### Looking through crystals that contain boron for the minimum direct gap we are after

We have 8 crystals that contain boron. We want one with a minimum direct gap of 1.260 eV, give or take 0.060 eV. Each candidate is calculated separately with LAK in VASP. The atoms were not relaxed in these runs. That step had been done before, with r2SCAN.

Each candidate comes with a known mean atomic mass. The table shows these values.

| candidate | structure | mean atomic mass (u) |
|---|---|---|
| Al2InBAs4 | Cm | 59.9 |
| Al3In2B3N8 | Pm | 28.4 |
| B5Sb3As2 | Imm2 | 56.9 |
| AlGaBN3 | P3m1 | 24.9 |
| AlGa2BP4 | Cm | 37.6 |
| Al3B2AsP4 | R3m | 30.1 |
| B3P2N | Imm2 | 18.1 |
| BBr3 | P6_3/m | 62.6 |

Earlier results for crystals that contain boron show a trend. Those with a higher mean atomic mass mostly have a smaller minimum direct gap. We use this to guide the choice.

The first candidate is Al2InBAs4. Its minimum direct gap comes out at 0.472 eV. Too low. We move to B5Sb3As2, whose mean atomic mass is lower at 56.9 u. That gives 1.202 eV. This meets 1.260 eV within the tolerance. So the search has found its crystal.